### Screening crystals of two elements for a target mean nearest-neighbour distance

To find a mean nearest-neighbour distance of 1.97 Å within 0.06 Å among 12 crystals of two elements, candidates are calculated one at a time with PBE+D3 in CP2K.

The table gives the known mean atomic mass of each candidate.

| candidate | mean atomic mass (u) |
|---|---|
| SnO2 (P6_222) | 50.24 |
| LaSe (rock salt) | 108.94 |
| InAs (P4/mmm) | 94.87 |
| SrPb (Cmcm) | 147.41 |
| CO2 (Fddd) | 14.67 |
| Sn2Sb (P2) | 119.73 |
| SnO2 (I-42d) | 50.24 |
| SiC (R-3m) | 20.05 |
| SiO2 (C2) | 20.03 |
| AgAs3 (Cu3Au type) | 83.16 |
| ZnF2 (fluorite) | 34.46 |
| SiS2 (C2) | 30.74 |

For crystals of two elements, earlier results indicate that the mean nearest-neighbour distance is mostly larger where the mean atomic mass is higher. This guides the choice. For the first candidate, SrPb, the mean nearest-neighbour distance is 3.30 Å. A lower mean atomic mass should lower the result, so SnO2 (P6_222) (50.24 u) is calculated next, giving 1.95 Å. The search therefore ends here, with this crystal as the one sought.